## Finding the pressure that gives Cd5Se2S3 (R3m) a chosen band gap

We want to find the pressure at which Cd5Se2S3 (R3m) has a band gap of 0.761 eV, within 0.020 eV. To find it, we use calculations with PBEsol, carried out in VASP 6.6.1. Calculations are available only at the following settings: 0, 2, 4 and 8 GPa.

Our starting point is 0 GPa, which gives 0.616 eV. Since the first run already sat at one end of the range of settings and its value was too low, the remaining candidates all lie on one side of it. Of these, 2 GPa comes next, and it gives 0.674 eV. If we draw a straight line through the last two results, it meets the target near 5.0 GPa. We run at 4 GPa, the closest setting available, and obtain 0.724 eV. Since the last step helped but did not go far enough, the next run is at 8 GPa. It gives 0.806 eV. The results for 4 GPa and 8 GPa enclose the target of 0.761 eV. These two settings are neighbours, so there is nothing in between to try, and neither result lies within the tolerance. The closest result is the one for 4 GPa, namely 0.724 eV. On a straight line between the two, the target corresponds to roughly 5.8 GPa.